Screening crystals of space group Pm for a target density

Among 12 crystals of space group Pm, we look for one with a density of 6.89 g/cm³ within 0.30 g/cm³, calculating candidates one at a time with PBE in VASP 6.6.1. The known mean atomic mass of the candidates is as follows:

```
candidate  mean atomic mass (u)
Al4B3Sb                    32.8
ZrNb2N4                    47.6
Na16H                      21.7
MgZn2O3                    33.8
In8H                      102.2
SrHg3O4                    94.2
Rb16H                      80.5
Si                         28.1
Sc2BP3                     32.3
K16H                       36.9
Zr3TiB4                    45.6
SnPbO2                     89.5
```

Earlier results for crystals of space group Pm show that those with a higher mean atomic mass mostly have a higher density, which guides the choice.

K16H comes first and gives 0.88 g/cm³. Being too low, the result calls for a higher mean atomic mass. In8H, with 102.2 u, gives 6.71 g/cm³. The search therefore ends here, with this crystal as the one sought.